Setting the pressure of PtS2 (CdI2 type) through the biaxial strain in the plane normal to [001]

For PtS2 (CdI2 type), the biaxial strain in the plane normal to [001] is sought at which the pressure equals -3.4 GPa within a tolerance of 0.3 GPa. The calculations use PBE+D3(BJ) in the unnamed plane-wave code. At settings other than -3, -2, -1.5, +0.5, +1, +1.5, +2, +2.5 and +3 %, no runs could be done.

The calculation at +1 % serves as a starting point and gives -1.6 GPa. The current result is too high, and stretching a crystal lowers the pressure in it. This fixes the side on which the next setting is chosen. At +1.5 % the calculation gives -2.4 GPa. By a linear estimate based on the last two runs, the target lies at about +2.12 %. The next run is therefore at +2 %, with the result -3.2 GPa. Since this value satisfies the tolerance, the search terminates after three runs.

All runs of this section are collected in the following table in chronological order.

```
strain (%)  pressure (GPa)
1                     -1.6
1.5                   -2.4
2                     -3.2
```